Suppose we want a crystal with a density of 2.90 g/cm³, give or take 0.40 g/cm³, among 11 crystals of space group C2/m. We calculate the density of the candidates one by one with r2SCAN, using VASP. We do not need to calculate the mean atomic mass, because it is already known for all candidates, and the table lists it.

| candidate | mean atomic mass (u) |
|---|---|
| Si3C | 24.1 |
| ZrHf2WC4 | 85.0 |
| La2YAlO6 | 49.0 |
| S | 32.1 |
| Pb4TeSeS2 | 137.4 |
| ScAl4InN6 | 29.3 |
| Mg4ZnO5 | 24.3 |
| Ag2Sb8O21 | 49.2 |
| Ta5Ag3 | 153.5 |
| LiO | 11.5 |
| Hg2Pb3S5 | 118.3 |

Our choice was guided by earlier results for crystals of space group C2/m, which show that those with a higher mean atomic mass mostly also have a higher density. We begin the search with Hg2Pb3S5 and obtain a density of 8.04 g/cm³. The result is above the target. Following the rule of thumb, we turn to a lower mean atomic mass and try La2YAlO6 (49.0 u), which gives 6.24 g/cm³. Since we are above the target, we look for a lower mean atomic mass. For LiO it is 11.5 u, and the result is 2.18 g/cm³. Drawing a straight line through the last two results, we expect the target near a mean atomic mass of 18.2 u. The closest remaining candidate is Si3C (24.1 u), which yields 2.70 g/cm³. This crystal fulfils the target of 2.90 g/cm³. It is the one we were looking for, found after four runs.